# Screening point defects in crystals that contain molybdenum by change in volume per atom

Using PBE+D3(BJ) in VASP 6.6.1, we calculate the change in volume per atom of 9 point defects in crystals that contain molybdenum one after the other until one of them comes within 0.1 % of 2.8 %.

The candidates and their distance to the site's neighbours, as known from earlier calculations, are these:

| candidate | crystal structure | defect | mean distance to neighbours (Å) |
|---|---|---|---|
| NbW2MoS8 | Cm | 6.25% P | 2.4246 |
| W3MoSe3S5 | Cm | As-doped, cell of 24 atoms | 2.5425 |
| WMo3Te2Se6 | P3m1 | Br-doped, cell of 36 atoms | 2.6117 |
| MoTeSe | Pm | 12.5% Sb | 2.9289 |
| TaMo3Te2S6 | P-6m2 | Sb-doped, cell of 36 atoms | 2.7925 |
| MoSe2 | P6_3/mmc | Te-doped, cell of 24 atoms | 2.6968 |
| TaMo3Se3S5 | Pm | 10% Cl | 2.4904 |
| TaWMo2Se8 | P3m1 | Br-doped, cell of 36 atoms | 2.6377 |
| WMoSe4 | P-6m2 | Nb-doped, cell of 24 atoms | 2.5599 |

To choose among the candidates, we relied on a trend seen in earlier results for point defects in crystals that contain molybdenum: a larger distance to the site's neighbours mostly comes with a larger change in volume per atom. We start with Nb-doped WMoSe4, which gives 0.3 %. To bring the value up, we take MoTeSe with 12.5% Sb, which has a larger distance to the site's neighbours (2.9289 Å). This gives 2.7 %. With 2.7 %, MoTeSe with 12.5% Sb is within tolerance, so it is the answer. In total we needed two runs.